## Crystals of space group C2 screened for a target minimum direct gap

There are 10 crystals of space group C2 to choose from. The aim is a minimum direct gap of 0.889 eV, within 0.100 eV. Candidates are calculated one after the other with PW91 in GPAW. A prior relaxation with PBE provided the crystal structures. We already know the mean atomic mass of all candidates. It is listed below.

```
candidate,mean atomic mass (u)
Si2SnSe6,72.08
Si2SnS6,40.80
TiSiO4,23.32
SnSiO4,35.13
Si2SnO6,30.10
Al3As2PO12,25.21
ScInSi2O7,29.81
ZnAl2P2I2,62.16
Au2BiAsO8,67.15
PdPtF8,45.35
```

The choice is guided by a trend. For crystals of space group C2, those with a higher mean atomic mass mostly show a smaller minimum direct gap. A first calculation, for Au2BiAsO8, gives a minimum direct gap of 1.115 eV. The value is too high. A higher mean atomic mass is called for, so Si2SnSe6 comes next (72.08 u). The result is 0.889 eV. The calculation for Si2SnSe6 gives 0.889 eV, which meets the target of 0.889 eV. This required two runs.